At what share of Cs replaced by Rb does CsO (Immm) have a band gap of 2.106 eV, within 0.006 eV? revPBE runs in Quantum ESPRESSO 7.5 are used to find out. All crystals were relaxed with PBEsol first. Runs are possible only at 0, 25, 50, 75 and 100 %.

The first run, at 100 %, gives 2.155 eV. Already at an end of the range, the first run gave a value that is too high. That leaves settings on one side only. Next is 75 %, which gives 2.104 eV. That is within the tolerance of the target, so the search ends. Interpolation between the runs puts exactly 2.106 eV at roughly 76.0 %.